For SiGe (R3m), we look for the biaxial strain in the (0001) plane that gives a maximum zone-centre phonon frequency without LO shift of 434 cm⁻¹, accepting a deviation of 1 cm⁻¹. The runs are done with CP2K at the PBE level. The runs can only be carried out at the following settings: 0, +0.8, +1.6 and +2.4 %.

We start at 0 % and obtain 452 cm⁻¹.

Because the opening run was made at an extreme setting and already gave a value that is too high, the search can only move in one direction. We continue with +1.6 %, which yields 434 cm⁻¹.

The target is reached within the tolerance after two runs, and the search is complete.